Which of these 15 crystals that contain lead has a volume per atom of 15.9 Å³, to within 0.5 Å³? We find out by calculating candidates one after another with PBE+U in VASP. Here is the known mean atomic mass for every candidate.

```json
[
  {"candidate": "Eu2ZnGa6Pb4 (I4/mmm)", "mean atomic mass (u)": 124},
  {"candidate": "V4Pb2O9F2 (C2/m)", "mean atomic mass (u)": 47},
  {"candidate": "CoAg10Pb3O12 (C2)", "mean atomic mass (u)": 75},
  {"candidate": "LiCrPbF6 (P-31c)", "mean atomic mass (u)": 42},
  {"candidate": "EuRh6Pb6 (Cmcm)", "mean atomic mass (u)": 155},
  {"candidate": "Gd3Ag4Pb4 (C2/m)", "mean atomic mass (u)": 157},
  {"candidate": "Cr2TlPbF9 (C2/c)", "mean atomic mass (u)": 53},
  {"candidate": "Gd3VPbO8 (Cmcm)", "mean atomic mass (u)": 66},
  {"candidate": "MnPb4As3O13 (R3m)", "mean atomic mass (u)": 63},
  {"candidate": "Eu2Zn5Pb (Cmcm)", "mean atomic mass (u)": 105},
  {"candidate": "Gd4CoPb8 (Pmm2)", "mean atomic mass (u)": 180},
  {"candidate": "Fe4PbO7 (C2/c)", "mean atomic mass (u)": 45},
  {"candidate": "SrNi2PbO6 (Amm2)", "mean atomic mass (u)": 51},
  {"candidate": "Mn2Sn2PbO8 (C2)", "mean atomic mass (u)": 52},
  {"candidate": "Eu5Ni6Sn14Pb4 (F-43m)", "mean atomic mass (u)": 124}
]
```

Among crystals that contain lead, those with a higher mean atomic mass mostly have a larger volume per atom as well, judging by earlier results. That shapes which candidate we try.

First up is Eu2ZnGa6Pb4, with a volume per atom of 26.2 Å³. Since the value is too high, we try LiCrPbF6, which has a lower mean atomic mass of 42 u. Result: 14.4 Å³. Linear estimate from the last two results: a mean atomic mass of about 52 u. Among the candidates left, Mn2Sn2PbO8 is closest (52 u) and gives 16.1 Å³. The search is done, since this crystal is the match. Total: three runs.